Here we search among crystals. There are 14 films that contain fluorine to choose from. We want an ionisation energy of 7.62 eV (within 0.20 eV). Each calculation uses the unnamed code with PBE and covers one candidate. From earlier calculations, we have the following values of band gap.

```
candidate       crystal structure                     film  band gap (eV)
KNaY2F8(11-20)                  –   8 Å, Na at the surface            6.4
Au4N3F3(100)                   C2                    9.0 Å            0.3
Cs2YAgF6(110)               Fm-3m                    6.6 Å            3.1
NaFeF3(110)                  Cmcm                   12.1 Å            0.3
Cs2TlMoF6(110)              Fm-3m                   10.1 Å            0.7
KAlF4(100)                  I-4m2                   11.0 Å            6.2
BaCdPF(100)                P4/nmm                    8.7 Å            1.1
AgHF2(10-10)                 R-3m                    6.7 Å            1.0
Cd3H2F4(111)                    –   10 Å, H at the surface            2.2
Li2ClF(11-20)                P3m1                   14.2 Å            5.4
Cd3Cl2F4(111)                   –  10 Å, Cl at the surface            2.9
CsKY2F8(11-20)                  –   8 Å, Cs at the surface            6.4
SrF2(311)                fluorite                    5.3 Å            4.7
SrClF(100)                 P4/nmm                    4.2 Å            5.6
```

For films that contain fluorine, past results show a trend. When the band gap is larger, the ionisation energy is mostly higher as well. We let this guide the search.

Candidate one is KAlF4(100), with a result of 8.82 eV. Too high, so the next pick has a smaller band gap. That is SrF2(311), at 4.7 eV, and it comes out at 6.17 eV. To bring the value up, the next candidate has a larger band gap: SrClF(100) (5.6 eV). The result is 7.75 eV. That is our crystal. In total we made three runs.